# Searching crystals of space group P2 for a given mean nearest-neighbour distance

We want to find, among 12 crystals of space group P2, one with a mean nearest-neighbour distance of 1.955 Å (within 0.030 Å). Each candidate is calculated in turn using r2SCAN in the unnamed plane-wave code.

Here is the mean atomic mass of every candidate, which is already available.

```
candidate,mean atomic mass (u)
ZrTiWSi6,54.60
TaNbIn2O8,52.62
Y2Sc2AlIn3N8,46.95
ZrHfTi2O8,41.12
Hf3SnO8,65.18
SiGeSn2O8,38.84
Zr2Si3GeO12,29.52
MgMnW2O8,47.91
Zn6TeSe3S2,68.41
HfSn3O8,55.22
Al2Ga2Sb2PN,60.24
TiVWSi6,50.13
```

Earlier results show that, for crystals of space group P2, those with a higher mean atomic mass mostly have a larger mean nearest-neighbour distance. The choice of candidates follows this. The first candidate is ZrTiWSi6, with a mean nearest-neighbour distance of 2.552 Å. Too high, so the next choice is Zr2Si3GeO12, whose mean atomic mass is lower at 29.52 u. The result is 1.678 Å. From a straight line through the two most recent results, the target should sit at a mean atomic mass of about 37.47 u. The best match left is SiGeSn2O8 at 38.84 u, giving 1.847 Å. A linear estimate based on the last two results points to a mean atomic mass of around 44.80 u. I took Y2Sc2AlIn3N8, whose mean atomic mass of 46.95 u is closest, and got 2.226 Å. Fitting a straight line to the last two results suggests a mean atomic mass of about 41.15 u. Among the remaining candidates, ZrHfTi2O8 (41.12 u) is nearest, and it gives 1.949 Å. So this is the one, and the search ends after five runs.